This search identifies, among 10 crystals of space group I-42d, a crystal whose band gap equals 1.52 eV within 0.10 eV, calculating one candidate at a time (r2SCAN, VASP 6.6.1).

Previously calculated volumes per atom of the candidates are given below.

| candidate | volume per atom (Å³) |
|---|---|
| SiO2 | 14.96 |
| ZnGaAs2 | 22.45 |
| ZnGeP2 | 19.88 |
| Ga2SbAs | 25.64 |
| GaCuSe2 | 21.82 |
| CdGeAs2 | 25.30 |
| ZnSnP2 | 22.57 |
| CdSiP2 | 21.24 |
| SiS2 | 22.34 |
| AgInTe2 | 34.04 |

Guided by earlier results, in which crystals of space group I-42d with a larger volume per atom mostly show a smaller band gap, the search proceeds accordingly.

The calculation begins with AgInTe2 and yields 0.54 eV. Since the value lies below the target, we turn to Ga2SbAs, whose volume per atom is smaller at 25.64 Å³. It gives 0.58 eV. This is too low, so a crystal with a smaller volume per atom follows: ZnSnP2 (22.57 Å³), giving 1.25 eV. The linear estimate is a volume per atom of about 21.33 Å³. CdSiP2, whose volume per atom is 21.24 Å³, comes nearest and gives 1.61 eV. With this result, the crystal matching 1.52 eV is found.